A maximum atomic spin moment of 3.680 μB is wanted, within 0.100 μB. The candidates are 9 crystals that contain palladium. Each is calculated in turn, with PBEsol in FLEUR MaX-R8.1. Before these calculations, the structures had been relaxed with r2SCAN. For each candidate, density of states near the Fermi level has already been calculated. The results are given in the table.

```
candidate            DOS within 0.2 eV of the Fermi level (states/eV per atom)
CoPdPtW (Pmmm)                                                           1.479
MnFe2PdPt2 (P4/mmm)                                                      0.699
CoPd3 (C2/c)                                                             1.305
FeCoPdPt (Pmmm)                                                          0.820
CoPdPtRu (Pmmm)                                                          1.532
Mn2Pd5Pt (P4/mmm)                                                        1.028
MnCoPdPt (Pmmm)                                                          1.227
NiPd3 (C2/c)                                                             1.683
MnPd2Sn (Heusler)                                                        0.464
```

Earlier results for crystals that contain palladium show that those with a higher density of states near the Fermi level mostly have a smaller maximum atomic spin moment. This is used to guide the choice.

First, MnPd2Sn is calculated. The result is 3.954 μB.

The value is too high. The next candidate, MnFe2PdPt2, has a higher density of states near the Fermi level (0.699 states/eV per atom). For it, 3.690 μB is obtained.

This crystal meets the requirement. The search is finished after two runs.